A crystal with a band gap of 0.609 eV, to within 0.090 eV, is to be found among 10 crystals that contain zinc. Each candidate is calculated in turn with WC in GPAW. Listed below, for each candidate, is the mean nearest-neighbour distance as obtained in earlier calculations.

```json
[
  {"candidate": "ZnCu (CsCl type)", "mean nearest-neighbour distance (Å)": 2.53},
  {"candidate": "Mg2ZnCdSeS3 (Amm2)", "mean nearest-neighbour distance (Å)": 2.43},
  {"candidate": "LiZnN (half-Heusler)", "mean nearest-neighbour distance (Å)": 2.11},
  {"candidate": "ZnBeS2 (P3m1)", "mean nearest-neighbour distance (Å)": 2.16},
  {"candidate": "Zn2HgTe2Se (I-4m2)", "mean nearest-neighbour distance (Å)": 2.59},
  {"candidate": "Mg3ZnO4 (Pm-3m)", "mean nearest-neighbour distance (Å)": 2.12},
  {"candidate": "ZnCdSe2 (R3m)", "mean nearest-neighbour distance (Å)": 2.49},
  {"candidate": "ZnS (P6_3mc)", "mean nearest-neighbour distance (Å)": 2.32},
  {"candidate": "ZnGa4CdO8 (F-43m)", "mean nearest-neighbour distance (Å)": 2.01},
  {"candidate": "HfZn (CsCl type)", "mean nearest-neighbour distance (Å)": 2.82}
]
```

The choice was guided by earlier results for crystals that contain zinc, in which the band gap is mostly smaller where the mean nearest-neighbour distance is larger.

1. First, ZnCu is calculated, giving a band gap of 0.000 eV.
2. Since the value is too low, a candidate with a smaller mean nearest-neighbour distance is chosen. Mg2ZnCdSeS3 (2.43 Å) gives 1.494 eV.
3. The straight line through the two latest results indicates a mean nearest-neighbour distance of about 2.49 Å. Among those left, ZnCdSe2, at 2.49 Å, is nearest. It yields 0.596 eV.

The target 0.609 eV is thereby met, so this crystal was taken as the one looked for.